Search among crystals that contain zirconium for a given mean nearest-neighbour distance

Among 12 crystals that contain zirconium, we look for one with a mean nearest-neighbour distance of 2.24 Å, to within 0.03 Å. Candidates are calculated one after another with PBE in VASP. For each candidate, the mean atomic mass is already available:

```json
[
  {"candidate": "Zr2Ag (Cmcm)", "mean atomic mass (u)": 96.8},
  {"candidate": "Zr4HfTiN6 (Cm)", "mean atomic mass (u)": 56.3},
  {"candidate": "Zr2HfSnPb4O12 (I4mm)", "mean atomic mass (u)": 75.0},
  {"candidate": "ZrGe3O8 (Pmmm)", "mean atomic mass (u)": 36.4},
  {"candidate": "Zr2HfTiN4 (Cm)", "mean atomic mass (u)": 58.1},
  {"candidate": "ZrSi5SnC5 (P3)", "mean atomic mass (u)": 34.2},
  {"candidate": "ZrHfAlAsTe2 (P-4m2)", "mean atomic mass (u)": 104.5},
  {"candidate": "Zr3Ti3MoN7 (Cm)", "mean atomic mass (u)": 43.7},
  {"candidate": "ZrSn3Te2S6 (Cm)", "mean atomic mass (u)": 74.6},
  {"candidate": "ZrHfIr6B (P4mm)", "mean atomic mass (u)": 159.3},
  {"candidate": "ZrNbAu2 (Amm2)", "mean atomic mass (u)": 144.5},
  {"candidate": "ZrHfCo4Si3Ge (Amm2)", "mean atomic mass (u)": 66.2}
]
```

Earlier results for crystals that contain zirconium show that those with a higher mean atomic mass mostly have a larger mean nearest-neighbour distance. This guides the choice of the next candidate. ZrHfAlAsTe2 is calculated first and gives 2.86 Å. The value is above the target. The next candidate, ZrSi5SnC5, has a lower mean atomic mass of 34.2 u and yields 2.01 Å. The linear estimate from the last two results is a mean atomic mass of about 53.2 u. The closest remaining candidate is Zr4HfTiN6, at 56.3 u, which gives 2.24 Å. This is the crystal that was looked for. The search took three runs.